Cd2SeS (P3m1) and biaxial strain in the (0001) plane: a step-by-step search for a wanted density

This search asks which biaxial strain in the (0001) plane gives Cd2SeS (P3m1) a density of 5.06 g/cm³, with a tolerance of 0.01 g/cm³. The answer comes from a series of calculations with PBE+D4 in CP2K 2026.2. Only 0, +0.75, +1.5 and +2.25 % are available as settings for the runs, and any answer must be chosen from among them.

To get started, we calculate at 0 % and obtain 5.17 g/cm³.
With a value that is too high, we can use what physics tells us to pick the next setting. In this case stretching a crystal usually lowers its density, which points toward +1.5 %, and that setting gives 5.09 g/cm³.
From a linear estimate based on the latest two runs, the target should be reached at about +2.06 %. We choose +2.25 % as the nearest setting and obtain 5.06 g/cm³.
This is close enough to 5.06 g/cm³ to count as a match, so no further runs are needed. In total we made three runs.